At what pressure does the mean nearest-neighbour distance of Ru (hcp) come to 2.679 Å within 0.001 Å? I determined this with GFN1-xTB calculations in tblite. The available runs cover 0, 2, 4, 6 and 8 GPa and nothing in between.

At 0 GPa the result is 2.687 Å.

With the value too high, I used what is known from physics: pressure usually brings the atoms closer together. That pointed me to 2 GPa, and the run gave 2.679 Å.

This result meets the target within the tolerance, and two runs were enough.